# Choice of a crystal among crystals of space group Pm that contain oxygen by formation energy

The task is to find, among 12 crystals of space group Pm that contain oxygen, one with a formation energy of -1.67 eV/atom within 0.07 eV/atom. Candidates are calculated one by one with r2SCAN in GPAW 26.7.0. Earlier calculations give the volume per atom of each candidate:

| candidate | volume per atom (Å³) |
|---|---|
| TaNbV2O10 | 15.1 |
| ZrHf2SiO8 | 11.4 |
| Zr2TiPb3O9 | 14.0 |
| Mg2ZnCdTe2O2 | 19.9 |
| Hf2TiSiO8 | 10.9 |
| Mg2ZnCdS2O2 | 17.0 |
| MgZn3O4 | 11.8 |
| Hf2SiSnO8 | 11.2 |
| MgCd3O4 | 15.1 |
| TaNb3O10 | 17.0 |
| TaNb2VO10 | 13.5 |
| MgZn2CdO4 | 12.8 |

Among crystals of space group Pm that contain oxygen, a larger volume per atom has mostly gone with a higher formation energy in earlier results, and the search uses this as a guide.

1. First comes MgZn3O4. Its formation energy is -1.93 eV/atom.
2. The result is too low. A crystal with a larger volume per atom follows, MgZn2CdO4 at 12.8 Å³, and gives -1.80 eV/atom.
3. A linear estimate from the last two results points to a volume per atom of about 13.8 Å³. The closest remaining candidate is Zr2TiPb3O9, at 14.0 Å³, which gives -2.65 eV/atom.
4. The result for Zr2TiPb3O9 moved away from the target, against the rule of thumb, so the volume per atom is not all that counts. Since the value lies below the target, Mg2ZnCdS2O2 is chosen next for its larger volume per atom of 17.0 Å³. It yields -1.64 eV/atom.

This is the crystal that was looked for, and the search stops here.